The aim is to find which of 12 crystals of space group I4/mmm has a density of states near the Fermi level of 0.523 states/eV per atom, within 0.010 states/eV per atom. The density of states near the Fermi level is calculated for one candidate at a time with PBEsol in ABINIT. Earlier calculations give the following values of mean nearest-neighbour distance for the candidates.

```
candidate  mean nearest-neighbour distance (Å)
Sn                                      3.2869
ZrTi2C3                                 2.1386
MnAu2                                   2.7396
BaIr2B2                                 2.3776
ZrPd2Si2                                2.4694
Ta3NbC4                                 2.2153
CuSn2                                   2.8371
HfTa3C4                                 2.2337
HfPd2Si2                                2.4570
YPd2Si2                                 2.5253
Rb                                      4.8306
Ga                                      2.9130
```

The choice was guided by earlier results for crystals of space group I4/mmm, among which those with a larger mean nearest-neighbour distance mostly also have a higher density of states near the Fermi level.

The first candidate is Ga, and its density of states near the Fermi level comes out as 0.383 states/eV per atom. Because this is too low, we move to a larger mean nearest-neighbour distance and calculate Sn, whose mean nearest-neighbour distance is 3.2869 Å. This gives 0.517 states/eV per atom. This is within the tolerance, and the search ended after two runs with this crystal.